# Tuning the maximum zone-centre phonon frequency without LO shift of HfSe2 (CdI2 type) by changing the biaxial strain in the (0001) plane

In this example, the question is at which biaxial strain in the (0001) plane the maximum zone-centre phonon frequency without LO shift of HfSe2 (CdI2 type) reaches 212.79 cm⁻¹, within 1.00 cm⁻¹. To answer it, we run calculations with PBE+D3(BJ) in GPAW 26.7.0. Keep in mind that runs can only be done at the following settings: -3, -1.5, 0, +1.5 and +3 %.

To begin, a run at -1.5 % yields 227.61 cm⁻¹.

This value is above the target, and one point alone does not show the direction to move. A second run at 0 % gives 220.30 cm⁻¹.

Next, we draw a straight line through the last two points. It meets the target near +1.5 %, so we run at +1.5 %, the closest setting, and get 212.67 cm⁻¹.

This result is close enough to the target of 212.79 cm⁻¹, and the search stops here after three runs.